**Finding the pressure that gives GeC (wurtzite) a set minimum direct gap**

For GeC (wurtzite), we search for the pressure that brings the minimum direct gap to 3.08 eV. A result within 0.01 eV counts as a match. The method is PBE, and the program is Elk. The relaxation of the structures was done beforehand, with PBEsol. The runs are limited to 0, 1.5, 3 and 4.5 GPa.

We start at 0 GPa. The result is 2.96 eV. The search started at one end of the range, and the result was too low. That leaves only the settings on one side. I chose 3 GPa for the next run. The result was 3.08 eV. So the target of 3.08 eV is met within the tolerance. It took two runs.